The question is which of 9 films that contain gallium has an ionisation energy of 6.401 eV, within 0.040 eV. The ionisation energy is calculated for one candidate at a time with vdW-DF2 in SIESTA. Relaxation of the structures was done separately, with PBEsol. Earlier calculations provide the band gap for all candidates. The table gives them.

| candidate | crystal structure | film | band gap (eV) |
|---|---|---|---|
| AlGaInN3(11-20) | P3m1 | 6.5 Å | 1.16 |
| GaInN2(11-20) | P3m1 | 10.1 Å | 0.76 |
| GaInP2(110) | I-42d | 6.0 Å | 0.70 |
| GaN(10-10) | wurtzite | 8.3 Å | 1.61 |
| Al2Ga2InP5(11-20) | R3m | 5.9 Å | 0.70 |
| GaAgSe2(110) | I-42d | 6.3 Å | 1.53 |
| InGaZnO4(11-20) | R3m | 8.3 Å | 1.49 |
| GaInSbAs(11-20) | R3m | 8.6 Å | 0.79 |
| Ga2O3(100) | C2/m | 11.9 Å | 2.14 |

Among films that contain gallium, a larger band gap mostly goes with a higher ionisation energy. This rule comes from earlier results. It is used to pick the next candidate.

Candidate one is Al2Ga2InP5(11-20). The calculated value is 5.592 eV. A result that is too low calls for a larger band gap. The candidate InGaZnO4(11-20) has 1.49 eV. It yields 6.407 eV. The crystal matches the target within the tolerance. No further candidates are needed.